Target: a minimum direct gap of 2.266 eV for LaYIn2O6 (P3m1), within 0.020 eV. Setting varied: pressure. Method: r2SCAN in GPAW. For this question, the choice is limited to 0, 3, 6 and 9 GPa, since those are the only settings at which runs are possible.

Run 1 is at 9 GPa and yields 2.432 eV. Starting from an extreme setting, the first result was too high. Settings on that side are exhausted by definition, so we move inward to 3 GPa. The result there is 2.206 eV. Drawing a straight line through the last two results, the target falls at about 4.6 GPa. The nearest setting we can use is 6 GPa. It gives 2.321 eV. No setting meets the tolerance. The target of 2.266 eV lies between the results for 3 GPa and 6 GPa, which are neighbours among the available settings, but neither is close enough. The closest is 6 GPa, at 2.321 eV. A straight line between the two results reaches the target at about 4.6 GPa.

The table below lists all runs described above, in the order in which they were made.

| pressure (GPa) | minimum direct gap (eV) |
|---|---|
| 9 | 2.432 |
| 3 | 2.206 |
| 6 | 2.321 |